At which pressure does the band gap of BeSe (zinc blende) come to 2.168 eV, within 0.020 eV? Runs with LDA in VASP were made to find out. Runs were possible only at the following settings: 0, 5, 10 and 20 GPa.

A first run at 0 GPa gave 2.398 eV. With the first run already at the end of the available settings and its result too high, only one side was left to search. The run at 5 GPa followed and gave 2.273 eV. A linear estimate from the last two runs put the target at about 9.2 GPa. The run was made at 10 GPa, the nearest available, and gave 2.160 eV. With this the target was reached within the tolerance. The search took three runs in total.